**On the share of Sn replaced by Sb required for a given density of states near the Fermi level in SnO (P4/nmm)**

At which share of Sn replaced by Sb does the density of states near the Fermi level of SnO (P4/nmm) reach 0.242 states/eV per atom, within 0.010 states/eV per atom? This was determined by rev-vdW-DF2 calculations in VASP 6.6.1. Results can be obtained at 0, 6.25, 12.5 and 25 %, but not at intermediate or further settings.

The first run, at 6.25 %, gives 0.083 states/eV per atom.

A second run at 12.5 % is needed to find the direction, since the value so far is too low. It returns 0.143 states/eV per atom.

From a linear estimate based on the last two runs, about 22.8 % is expected to give the target. The calculation is therefore run at 25 % and returns 0.243 states/eV per atom.

This result is close enough to the target, within the stated tolerance, and the search ends at this point.